**Control of the effective electron mass of ZrHfO4 (Pc) through the pressure**

Calculations with CP2K 2026.2 at the PBE level were used to find the pressure for which the effective electron mass of ZrHfO4 (Pc) lies within 0.01 mₑ of 1.43 mₑ. Only a fixed set of settings could be run, namely 0, 1.5, 3 and 4.5 GPa.

At 0 GPa, the first calculation yielded 1.59 mₑ. At the extreme setting used first, the result came out too high. This left settings on one side only, and the following run, at 1.5 GPa, gave 1.51 mₑ. A straight line through the last two runs reaches the target at about 3.0 GPa. The nearest available setting is 3 GPa, and it gave 1.43 mₑ. This falls within the tolerance, and the search was complete.